The aim is a crystal among 11 crystals that contain aluminium whose minimum direct gap is 1.4 eV, within 0.2 eV. The minimum direct gap is obtained with PBEsol in Quantum ESPRESSO for one candidate after another.

Earlier calculations give the volume per atom for every candidate, as listed below.

| candidate | volume per atom (Å³) |
|---|---|
| AlN (rock salt) | 8.29 |
| Al3Sb2As (Imm2) | 26.91 |
| Sc3AlN4 (Pmmm) | 10.51 |
| AlBPN (P3m1) | 11.43 |
| Al3Sb2P (P3m1) | 26.01 |
| Mg2Al3GaO8 (R-3m) | 9.76 |
| Al4P3N (P-43m) | 17.35 |
| MgZrAl2O6 (Imm2) | 9.54 |
| TaAlO4 (Cmmm) | 10.35 |
| LaAlO3 (R-3c) | 10.83 |
| LaAlAu2O4 (C2/m) | 14.77 |

The choice among crystals that contain aluminium is guided by earlier results. Within crystals that contain aluminium, a larger volume per atom mostly comes with a smaller minimum direct gap.

1. A first calculation for Al3Sb2P yields 0.3 eV.
2. With the value too low, the next candidate is Al4P3N, with a smaller volume per atom (17.35 Å³). It yields 0.5 eV.
3. Too low, so the search moves to a smaller volume per atom. LaAlAu2O4, with 14.77 Å³, gives 1.5 eV.

This is the crystal sought. The search took three runs.